# Finding a crystal with a set maximum zone-centre phonon frequency without LO shift among crystals that contain lithium

Task: among 15 crystals that contain lithium, find one with a maximum zone-centre phonon frequency without LO shift of 851.6 cm⁻¹ ± 50.0 cm⁻¹. Each candidate is calculated separately with PET-OMat-S in UPET.

The candidates and their mean nearest-neighbour distances, as obtained in earlier calculations:

```
candidate     structure  mean nearest-neighbour distance (Å)
Li2BiSbS6           R-3                                2.521
Li2CdAg           F-43m                                2.855
SrLi2CdH6        P4/mmm                                1.961
Li2TaNbO6          P4/m                                2.069
NaLiMg2Pd2H6      P-3m1                                1.869
Li6AsN            P-6m2                                2.209
Li3VTe4           Pm-3m                                2.987
Li12WMoN8         P-4m2                                1.976
NaLiTe2        P6_3/mmc                                2.984
Li6ICl5            Cmmm                                2.537
NaLiPd6            C2/m                                2.735
KLiHfN2           P-4m2                                2.246
Li4GaH4            I4/m                                1.969
Li3As             Fm-3m                                2.651
LiZr4AlC2         P-6m2                                2.513
```

Guide for the choice: in earlier results for crystals that contain lithium, the maximum zone-centre phonon frequency without LO shift was mostly lower where the mean nearest-neighbour distance was larger. We start with NaLiTe2 and obtain 180.4 cm⁻¹. Since that is too low, LiZr4AlC2, with a smaller mean nearest-neighbour distance of 2.513 Å, is next. Result: 556.8 cm⁻¹. From the last two results, a linear estimate puts the target near a mean nearest-neighbour distance of 2.144 Å. The next candidate is therefore Li6AsN, with 2.209 Å. It gives 587.3 cm⁻¹. The result is below the target. We move to a smaller mean nearest-neighbour distance and take Li12WMoN8 (1.976 Å), which gives 891.5 cm⁻¹. That is the crystal sought. Search complete after four runs.